Which of the 15 crystals that contain nickel reaches a longitudinal speed of sound of 4.844 km/s, within 0.050 km/s? We answer this by calculating candidates one at a time with EAM in LAMMPS 22 Jul 2025.

The table below lists the volume per atom of each candidate, taken from earlier calculations.

```json
[
  {"candidate": "FeNiPt2 (P4/mmm)", "volume per atom (Å³)": 12.73},
  {"candidate": "Fe2Ni3Au3 (P-4m2)", "volume per atom (Å³)": 13.40},
  {"candidate": "Fe2Ni6Pd3Pt (Pmm2)", "volume per atom (Å³)": 12.37},
  {"candidate": "FeCo2Ni (R-3m)", "volume per atom (Å³)": 11.15},
  {"candidate": "NiCuPt (P3m1)", "volume per atom (Å³)": 12.24},
  {"candidate": "FeNiPt (Imm2)", "volume per atom (Å³)": 11.93},
  {"candidate": "CoNi5CuPt (I2_12_12_1)", "volume per atom (Å³)": 11.25},
  {"candidate": "Fe6CoNi (P4/mmm)", "volume per atom (Å³)": 11.60},
  {"candidate": "FeNi2Pt2 (R-3m)", "volume per atom (Å³)": 12.77},
  {"candidate": "Ni3PdPt4 (P4mm)", "volume per atom (Å³)": 13.28},
  {"candidate": "Fe5CoNi4 (C2/m)", "volume per atom (Å³)": 11.35},
  {"candidate": "Ni3CuAg2 (P3m1)", "volume per atom (Å³)": 13.61},
  {"candidate": "NiCu7 (Fm-3m)", "volume per atom (Å³)": 11.77},
  {"candidate": "Fe4CoNi4Pt (Pm)", "volume per atom (Å³)": 11.39},
  {"candidate": "Fe6Co2NiPt3 (Amm2)", "volume per atom (Å³)": 11.95}
]
```

Among crystals that contain nickel, a larger volume per atom has mostly gone together with a lower longitudinal speed of sound in earlier results. That trend helps decide which candidate to try next.

Our first calculation was for Fe6CoNi. Its longitudinal speed of sound is 5.686 km/s. The target lies lower, so we went to a crystal with a larger volume per atom: FeNi2Pt2, at 12.77 Å³, which gives 4.067 km/s. A straight line through the last two results puts the target at a volume per atom of about 12.21 Å³. Of the remaining candidates, NiCuPt (12.24 Å³) comes nearest, and it gives 4.032 km/s. This is a step away from the target. NiCuPt does not follow the rule of thumb, so the volume per atom cannot be the whole story. Since the value is too low, we picked NiCu7, which has a smaller volume per atom of 11.77 Å³. The result is 4.841 km/s. This crystal is the one we were looking for, so the search stops here.